**Screening of crystals of three elements by shear modulus**

Which of 12 crystals of three elements has a shear modulus of 146.0 GPa, within 5.0 GPa? The shear modulus is calculated with PET-OMat-S in UPET, one candidate at a time. The volume per atom of each candidate, known from earlier calculations, is listed below.

```
candidate          volume per atom (Å³)
ThFe2H2 (P6/mmm)                 11.610
LaZrHf2 (Pmm2)                   25.403
AgAuSn8 (C222)                   26.503
ZnAsS (Pnma)                     22.703
NiRuGe4 (R-3m)                   16.571
ZrMoN2 (P-3m1)                   11.193
Sn4Te3S5 (R3m)                   28.269
TaNb5C5 (Cm)                     12.381
Co2Ni3Ru3 (P-4m2)                11.974
NbVP2 (Imm2)                     14.782
NbRu3Si2 (P4/mmm)                13.722
NaPtGe3 (I4mm)                   20.504
```

Earlier results for crystals of three elements show that those with a larger volume per atom mostly have a lower shear modulus. This trend guides the choice of candidates.

A first calculation for Co2Ni3Ru3 gives 101.5 GPa. The value is too low, so we turn to ZrMoN2, whose volume per atom is smaller at 11.193 Å³. Its result is 147.0 GPa. The crystal matches the target value 146.0 GPa within the tolerance, which ends the search.